Search over biaxial strain in the (001) plane for a given mean nearest-neighbour distance in SiGe2Sn (I-42d)

PBEsol calculations in GPAW are used to find at which biaxial strain in the (001) plane the mean nearest-neighbour distance of SiGe2Sn (I-42d) equals 2.4416 Å, within 0.0010 Å. Calculations can be carried out only at the following settings: -3, -2, -1 and 0 %.

A first run at 0 % yields 2.4684 Å. So far the result is too high, and stretching a crystal usually moves its atoms apart. This points to -2 % as the next setting, which yields 2.4502 Å. Using a straight line through the last two runs, the estimate is about -2.9 %. The nearest setting, -3 %, yields 2.4413 Å. This is within the tolerance of the target, and the search ends.